# Finding the strain along [100] under uniaxial stress that gives In2SiGeO7 (Cm) the wanted minimum direct gap

For In2SiGeO7 (Cm), I look for the strain along [100] under uniaxial stress that brings the minimum direct gap to 2.522 eV, with a tolerance of 0.010 eV. Each run is a PBEsol calculation in GPAW 26.7.0. For this question, I am limited to -3, -2, -1 and 0 %.

I begin at −1 %, which gives 2.544 eV. Since the result lies above the target and one run says nothing about the direction, I add a run at −3 %, which gives 2.651 eV.

The value moved away from the target. Going the other way, to 0 %, I get 2.494 eV. The search ends without a match. −1 % and 0 % are neighbouring settings whose results bracket 2.522 eV, yet both miss the tolerance. I report −1 % as the closest, at 2.544 eV, and a linear interpolation puts the target near −0.6 %.